Target lattice parameter c of CaSi2 (R-3m): search over pressure

Sought: the pressure at which CaSi2 (R-3m) has a lattice parameter c of 15.6609 Å, within 0.0200 Å. Calculated with r2SCAN in the unnamed code. The available settings are limited to 0, 1, 2 and 4 GPa.

Starting at 1 GPa gives 15.7283 Å. The value so far is too high. Since pressure usually shortens the lattice parameters, the next run uses 4 GPa, which gives 15.5099 Å.

The last two runs, joined by a straight line, put the target at about 1.9 GPa. The run at 2 GPa, nearest available, gives 15.6510 Å. That is close enough to the target, so the search stops here.

The table below gives every run in order of execution.

```
pressure (GPa)    c (Å)
1               15.7283
4               15.5099
2               15.6510
```